### Adjusting pressure to reach a target volume per atom in NaI (rock salt)

Target for this search: a volume per atom of 30.4 Å³ for NaI (rock salt), within 0.1 Å³, set by choosing the pressure. The runs are done with PBEsol in VASP. At present, the calculations can be carried out at 0, 0.5, 1, 1.5 and 2 GPa only.

A first run at 0.5 GPa comes out at 31.8 Å³. So far the result is too high. It is known that pressure lowers the volume per atom. Following this, the search moves to 1.5 GPa and obtains 30.4 Å³. This lies within the tolerance, so the search ends here.